Aim: a crystal among 15 crystals that contain magnesium with a band gap of 1.435 eV, within 0.100 eV. Method: PBEsol in GPAW 26.7.0, one candidate at a time.

Earlier calculations give the following formation energy for the candidates.

| candidate | formation energy (eV/atom) |
|---|---|
| Mg2HfTiO6 (Pmm2) | −2.810 |
| MgCu2SiTe4 (I-4) | −0.223 |
| MgZrZnRu (F-43m) | −0.204 |
| MgSnO3 (Cm) | −2.057 |
| MgHg3Te2Se2 (P3m1) | −0.373 |
| Mg2Cd2Te3S (Pmm2) | −0.684 |
| MgAl2Se2S2 (C2) | −1.067 |
| Mg2ScTaS6 (Fm-3m) | −0.766 |
| SrMgMn2O5 (Pmmm) | −1.954 |
| Mg5HgSe5S (Cm) | −1.079 |
| MgNb2 (P6_3/mmc) | 0.370 |
| SrMgHf2O6 (I-42m) | −3.164 |
| MgMnTe2 (Cm) | −0.355 |
| Mg3Zn6Cd3Se4S8 (Cm) | −0.853 |
| Mg2CdCuO4 (Pm) | −1.610 |

For crystals that contain magnesium, earlier results show the formation energy and the band gap mostly moving in opposite directions: a higher formation energy, a smaller band gap. I choose the candidates with this in mind. I begin with MgNb2 and obtain a band gap of 0.000 eV. The value is below the target. I move to Mg3Zn6Cd3Se4S8, whose formation energy is lower (−0.853 eV/atom), and obtain 1.371 eV. With this crystal the target is met, and I end the search after two runs.